## Finding the biaxial strain in the (001) plane that gives GaInSbP (Pmm2) a chosen maximum zone-centre phonon frequency without LO shift

This search looks for the biaxial strain in the (001) plane at which the maximum zone-centre phonon frequency without LO shift of GaInSbP (Pmm2) equals 303.35 cm⁻¹, to within 0.60 cm⁻¹. All runs are done with LDA in CP2K. The search is limited to the settings -1, 0, +1 and +2 %, since runs are possible there and nowhere else.

The search starts at 0 %. The result is 310.09 cm⁻¹. This is above the target, and one run cannot tell which way to move. A second run at +1 % gives 306.68 cm⁻¹. By a linear estimate from the last two runs, the target lies at about +2.0 %. The next run uses the nearest setting, +2 %, and gives 303.22 cm⁻¹. This result is close enough to the target, so no further run is needed.